The task is to find the biaxial strain in the (111) plane at which MgO (rock salt) has a static permittivity of 11.10. A result within 0.20 counts. We use PBEsol in Quantum ESPRESSO. The available settings are 0, +1.5, +3 and +4.5 %. No values in between can be computed here.

We start at +4.5 %. The result is 13.31. We started at the extreme setting. The value was too high. So we can only move in one direction, and +1.5 % comes next. It gives 11.09. The result lies within the tolerance. The search is over after two runs. An interpolation between runs puts exactly 11.10 at roughly +1.51 %.